**Search over pressure for a target mean nearest-neighbour distance in CuSiSb2 (P4/mmm)**

Sought here is the pressure that gives CuSiSb2 (P4/mmm) a mean nearest-neighbour distance of 2.925 Å within 0.003 Å. The values come from rSCAN in VASP 6.6.1. At settings other than 0, 2, 4 and 6 GPa, no runs can be done.

A first calculation at 0 GPa returns 2.947 Å. Next is 2 GPa, chosen because pressure usually brings the atoms closer together and the value so far is too high. It gives 2.923 Å. The target of 2.925 Å is met within the tolerance, and the search is complete after two runs.